We search 9 crystals that contain arsenic for one whose Debye temperature equals 281 K within 6 K. Each candidate in turn gets a calculation with GFN1-xTB in tblite 0.8.0. Earlier calculations give the mean nearest-neighbour distance of each candidate, as the following table lists.

| candidate | mean nearest-neighbour distance (Å) |
|---|---|
| Ga5SbAs3P (Cm) | 2.49 |
| In5AsP3N (Imm2) | 2.50 |
| Al4GaAs5 (Cm) | 2.42 |
| Al4AsP3 (I-42m) | 2.40 |
| Al5B2As5P2 (R3m) | 2.25 |
| Al3As2P (Imm2) | 2.38 |
| Al3Ga2AsP4 (R3m) | 2.41 |
| Ga4SbAs2P (Cm) | 2.48 |
| Al3AsP2 (P-4m2) | 2.39 |

Earlier results for crystals that contain arsenic guide the search. In these crystals, the Debye temperature is mostly lower when the mean nearest-neighbour distance is larger.

The search starts with Al3As2P, whose Debye temperature comes out as 368 K. Too high, so we pick a crystal with a larger mean nearest-neighbour distance, namely Ga4SbAs2P at 2.48 Å. It yields 278 K. The crystal thus fulfils the condition, and the search ends after two runs.